## ScAl2N3 (P3m1): setting the mean nearest-neighbour distance with the strain along [0001] under uniaxial stress

The question here is at which strain along [0001] under uniaxial stress the mean nearest-neighbour distance of ScAl2N3 (P3m1) reaches 1.965 Å, within 0.001 Å. We answer it with MACE-MPA-0 calculations in MACE. The available settings are limited to 0, +1, +2 and +3 %.

Starting at 0 %, the result is 1.948 Å.

Our current value is too low, and stretching a crystal usually moves its atoms apart. The search therefore moves to +1 %, which gives 1.956 Å.

A straight line through the last two runs reaches the target at about +2.1 %. The nearest setting available is +2 %, which gives 1.962 Å.

The step was in the right direction, so we keep going and run at +3 %. The result is 1.965 Å.

That is within the tolerance, so the search ends here.

Here is a summary of all the runs above, kept in the order in which they were carried out.

```
strain (%)  mean nearest-neighbour distance (Å)
0                                         1.948
1                                         1.956
2                                         1.962
3                                         1.965
```